### Target minimum direct gap: candidates from crystals that contain silicon

The question is which of 8 crystals that contain silicon has a minimum direct gap of 2.7 eV, to within 0.1 eV. The minimum direct gap is calculated for one candidate at a time with PBE+D3(BJ) in Quantum ESPRESSO 7.5. The geometries used here come from an earlier relaxation with PBEsol.

For guidance, the known mean atomic mass of each candidate:

```
candidate   structure  mean atomic mass (u)
K2Si4O9           P-1                  22.3
Si3N4           I-43d                  20.0
Ba6SiSnO10      I-42m                  62.8
SnSiO4         I4_1md                  35.1
SiPbS4            I-4                  60.6
SiSnS4            I-4                  45.8
SiO2         P6_3/mmc                  20.0
Si3GeO8          Pmmm                  23.7
```

Previous results suggest that, for crystals that contain silicon, the minimum direct gap is mostly smaller where the mean atomic mass is higher. Candidates are picked with this in mind. The first candidate is Si3GeO8, and its minimum direct gap comes out as 4.0 eV. Above target, hence a candidate with a higher mean atomic mass: SiSnS4, with 45.8 u, giving 2.2 eV. A straight line through the last two results puts the target at a mean atomic mass of about 39.7 u. Of those left, SnSiO4 (35.1 u) is nearest, and it gives 2.5 eV. Search ended with nothing in range. To reach 2.7 eV, the crystal would need a mean atomic mass somewhere between 23.7 u and 35.1 u, judging by the results so far and the rule we have followed. No untried candidate falls there. Best result: 2.5 eV, for SnSiO4.